Biaxial strain in the (0001) plane as a handle on the density of WMoN2 (P6_3/mmc)

We look for the biaxial strain in the (0001) plane at which WMoN2 (P6_3/mmc) has a density of 12.88 g/cm³, within 0.03 g/cm³, using PBE in Quantum ESPRESSO. We can run the calculations at -1.6, -0.8, 0, +0.8 and +1.6 %, and at no other settings.

The first run, at 0 %, gives 12.57 g/cm³.

The value so far is too low. Since stretching a crystal usually lowers its density, the next run uses -1.6 %, which gives 12.87 g/cm³. This is within the tolerance, so the search ends here.